The task is to find, among 10 crystals that contain lead, one whose elastic constant C13 is 59 GPa, within 1 GPa. Candidates are calculated one after another with PET-OMat-S in UPET 0.3.1.

The table below lists the mean nearest-neighbour distance for each candidate, taken from earlier calculations.

```
candidate  structure  mean nearest-neighbour distance (Å)
Si6SnPb          R3m                                2.464
Si7Pb3         I-4m2                                2.528
Ge13Pb3         P3m1                                2.555
PbSnS2          R-3m                                2.946
Na2PbPN       P4/mmm                                2.510
CdPbTe2         P3m1                                2.946
Si4PbC5          I-4                                1.932
Ti2MnPbO6         R3                                1.974
GePb3C2       P6_3mc                                2.409
Cu2PbS2       I4/mmm                                2.552
```

Among crystals that contain lead, a larger mean nearest-neighbour distance has mostly gone with a lower elastic constant C13 in earlier results, and this guides which candidate we try.

The calculation for PbSnS2, our first candidate, gives an elastic constant C13 of 44 GPa.

Because the result is too low, Cu2PbS2 is calculated next. Its mean nearest-neighbour distance of 2.552 Å is smaller, and it yields 52 GPa.

That's too low, so next is a crystal with a smaller mean nearest-neighbour distance: Si6SnPb, at 2.464 Å. It gives 34 GPa.

The rule of thumb fails for Si6SnPb, whose result moved away from the target. The mean nearest-neighbour distance alone does not settle it, so we keep going. Because the result is too low, Ti2MnPbO6 is calculated next. Its mean nearest-neighbour distance of 1.974 Å is smaller, and it yields 59 GPa.

This crystal meets the target, and the search ends after four runs.